## Screening crystals that contain tungsten for a wanted value of the formation energy

This experiment searches 11 crystals that contain tungsten for a formation energy of -1.021 eV/atom, allowing 0.050 eV/atom either way. Each candidate is calculated separately with PET-MAD-S 1.6, using UPET. For every candidate, the mean atomic mass is known in advance:

```
candidate         mean atomic mass (u)
W2Mo (Cmmm)                     154.54
W3Mo (Ama2)                     161.87
HfTi2WSi4 (Pm)                   71.30
PtWGe2 (Heusler)                131.05
Zr4W3N7 (C2/m)                   72.46
Ta5W3 (P2/m)                    182.03
TiWGe2 (Pmm2)                    94.24
HfWC2 (P-6m2)                    96.59
K2TlWF6 (Fm-3m)                  58.04
WN (wurtzite)                    98.92
TiW4 (Fmmm)                     156.65
```

The choice of candidates is guided by a trend seen in earlier results for crystals that contain tungsten: where the mean atomic mass is higher, the formation energy is mostly higher as well. The first run is for W3Mo and gives 0.114 eV/atom. Since the value is too high, the next crystal should have a lower mean atomic mass. The choice is TiWGe2, at 94.24 u, and it yields -0.110 eV/atom. Because the last result exceeds the target, K2TlWF6 is taken next for its lower mean atomic mass of 58.04 u. Its result is -2.289 eV/atom. From the last two points, a straight line suggests a mean atomic mass of about 79.11 u. Among those left, Zr4W3N7 is closest at 72.46 u. Its result is -1.041 eV/atom. This crystal is the one that was looked for, so the search ends here.